Target: a volume per atom of 13.49 Å³ for AlIn2N3 (P3m1), within 0.03 Å³. The setting varied is biaxial strain in the (10-10) plane, and each run is carried out with PBEsol in VASP. Runs are possible at -2, -1, 0, +1 and +2 % and at no other setting.

At 0 %, the initial run yields 13.78 Å³. Because stretching a crystal usually gives it more volume and the current value is too high, the workflow selects −1 % as the next setting. It returns 13.63 Å³.

The last two runs, joined by a straight line, point to about −1.9 %. Running at the nearest available setting, −2 %, gives 13.48 Å³. The result is close enough to 13.49 Å³, and the search stops here after three runs.